Adjusting the biaxial strain in the (010) plane to set the band gap of ZrMoO5 (Pm)

Calculations at the PBE0@PBE level in GPAW were used to locate the biaxial strain in the (010) plane at which ZrMoO5 (Pm) attains a band gap of 2.87 eV, to within 0.03 eV. All calculations were carried out on structures that had been relaxed beforehand using PBEsol. Runs can be carried out only at -2, -1, 0, +1 and +2 %, with no intermediate settings.

We began at 0 %, which yields 3.00 eV. This exceeds the target, so a second run at +2 % was needed to see which way to proceed, and it gives 3.31 eV.

From a straight line through the last two points, the target should lie at roughly −0.8 %. The run at −1 %, the nearest setting available, yields 2.86 eV. Since this is within the tolerance, the search is complete after three runs.